The question here is which of 13 films that contain tungsten has a surface energy of 2.13 J/m², within 0.09 J/m², where the surface energy is calculated with r2SCAN in the unnamed code one candidate at a time.

The table below collects the mean nearest-neighbour distance for every candidate, taken from earlier calculations.

```
candidate,crystal structure,film,mean nearest-neighbour distance (Å)
TiW(010),Cmmm,9.0 Å,2.67
TiWO4(100),Pmma,5.9 Å,1.86
Zr2WSi2(100),P4/mbm,13.3 Å,2.57
Rh2WO6(001),P4_2/mnm,13.5 Å,1.93
WC(11-20),wurtzite,9.4 Å,1.98
Nb5W2(100),I4/mmm,6.4 Å,2.66
TiW7(010),Cmmm,6.7 Å,2.69
TiIr2WO8(001),Immm,9.8 Å,1.94
W2C(010),Pbcn,6.0 Å,2.08
WGe2(100),I4/mmm,11.6 Å,2.64
WO2(110),P4_2/mnm,10.5 Å,1.94
W2Mo(10-10),CdI2 type,15.4 Å,2.65
WSiGe(010),Pmmn,4.0 Å,2.56
```

Since earlier results for films that contain tungsten show that those with a larger mean nearest-neighbour distance mostly have a higher surface energy, we let the mean nearest-neighbour distance guide which candidate comes next. For Rh2WO6(001), the first candidate, the calculation yields 1.65 J/m². Below target. The next choice is W2C(010), with a larger mean nearest-neighbour distance of 2.08 Å. Its result is 3.29 J/m². A linear estimate based on the last two results points to a mean nearest-neighbour distance of about 1.97 Å. Among the candidates still open, WC(11-20) (1.98 Å) is nearest, giving 2.16 J/m². This is the crystal we were looking for, so the search ends here, after three runs.